Here we search for one setting. What biaxial strain in the (110) plane brings the density of CaF2 (fluorite) to 3.23 g/cm³? We accept any result within 0.01 g/cm³. The runs use the unnamed code with r2SCAN. Runs are possible at -3, -1.5, 0, +1.5 and +3 %, and at no other setting.

We begin with a run at -1.5 %. It returns 3.28 g/cm³. Physics tells us that stretching a crystal usually lowers its density. The value is too high, so we step to +1.5 %. The result is 3.17 g/cm³. A linear estimate from the last two runs puts the target near -0.1 %. We take the closest setting we have, 0 %. The result is 3.22 g/cm³. This is within the tolerance, and the search ends. In total we made three runs.